## Biaxial strain in the (110) plane as a control on the band gap of Ga2HgSe4 (I-4)

The aim here is to find the biaxial strain in the (110) plane at which Ga2HgSe4 (I-4) attains a band gap of 0.92 eV, to within 0.01 eV. The band gap is computed with PBE+D3(BJ) in VASP. The structures used here had previously been relaxed with r2SCAN. Calculations are available only at the following settings: -3, -2, -1 and 0 %.

At 0 %, the initial run returns 1.00 eV. A value that is too high at the very end of the range leaves only one direction open. The search accordingly moves to -2 %, where the result is 0.94 eV.

The last two runs, joined by a straight line, point to roughly -2.7 %. At -3 %, the closest setting available, the value is 0.88 eV. Between the adjacent settings -3 % and -2 %, the results enclose the target of 0.92 eV, but each lies outside the tolerance, so no setting qualifies. The closest result, 0.94 eV, comes from -2 %. A linear estimate puts the crossing at about -2.3 %.